At which pressure does the density of states near the Fermi level of Rh (fcc) come to 1.325 states/eV per atom, within 0.004 states/eV per atom? This was determined from PBE calculations in Quantum ESPRESSO 7.5. Only a fixed set of settings can be used for the runs, namely 0, 2.5, 5, 7.5 and 10 GPa.

Starting at 0 GPa, the result is 1.372 states/eV per atom.

The first run was made at an extreme of the available settings, and its result was too high. Only settings on one side therefore remain, so 5 GPa was tried next. This gave 1.326 states/eV per atom.

With this, the tolerance is satisfied and the search was stopped.